# Finding a target Young's modulus among crystals that contain nickel

This part of the data set asks which of 12 crystals that contain nickel has a Young's modulus of 103.3 GPa, within 7.0 GPa. The Young's modulus is calculated for one candidate at a time with SevenNet-l3i5 in SevenNet 0.13.0. Listed below is the volume per atom for each candidate, known from calculations carried out earlier.

```
candidate       structure  volume per atom (Å³)
FeNiPt2              Pmmm                13.627
Fe6Co2NiPt3          Amm2                12.695
CoNiO3                R3c                 9.197
CoNiIrMo             Pmmm                12.841
InNi3              I4/mmm                13.000
FeNi3O4             Pm-3m                 9.692
Ni3Ag2AuSn2          Pmm2                15.962
MnFeNiPd             Pmmm                12.688
CoNiPt               P3m1                13.041
NiPdSi2            P2_1/m                13.675
HfNiGe       half-Heusler                17.017
Sr2NiCuAs2          P-6m2                22.229
```

Among crystals that contain nickel, earlier results suggest that the Young's modulus mostly falls as the volume per atom rises. The search uses this to choose the next candidate.

First, InNi3 is calculated. Its Young's modulus is 130.6 GPa. Too high, so the next choice is FeNiPt2, whose volume per atom is larger (13.627 Å³). The result is 201.7 GPa. Against the rule of thumb, the result moved away from the target with FeNiPt2. The volume per atom does not account for everything, so the search goes on. To bring the result down, the search picks a crystal with a larger volume per atom: HfNiGe (17.017 Å³). It gives 102.2 GPa. The search stops here, since this crystal is the one that was looked for.